Exercise: which of 8 crystals that contain aluminium has a formation energy of -1.0648 eV/atom, within 0.0300 eV/atom? The formation energy is calculated with PBE in VASP, one candidate at a time. Earlier calculations give the volume per atom of each candidate. They are listed below.

| candidate | volume per atom (Å³) |
|---|---|
| LaAlBi2O6 (R3) | 14.79 |
| Ti6AlInC2 (P4/mmm) | 14.95 |
| Al5InN6 (Pm) | 11.45 |
| YAl4BN6 (P3m1) | 11.00 |
| Al2Ga3In3P8 (C2) | 22.78 |
| AlIn4P5 (R3m) | 25.24 |
| V3Al2NiB (Fd-3m) | 12.45 |
| HfAl2Ni2 (Pbcm) | 14.38 |

For crystals that contain aluminium, earlier results link the two properties: a larger volume per atom mostly comes with a higher formation energy. This tells us which candidate to try.

For Al2Ga3In3P8, the first candidate, we get -0.3905 eV/atom.

The result lies above the target. So we turn to Ti6AlInC2, which has a smaller volume per atom of 14.95 Å³. Its value is -0.6047 eV/atom.

This is too high. So we pick a crystal with a smaller volume per atom: Al5InN6, with 11.45 Å³. It gives -1.0911 eV/atom.

This crystal meets the target of -1.0648 eV/atom. We stop after three runs.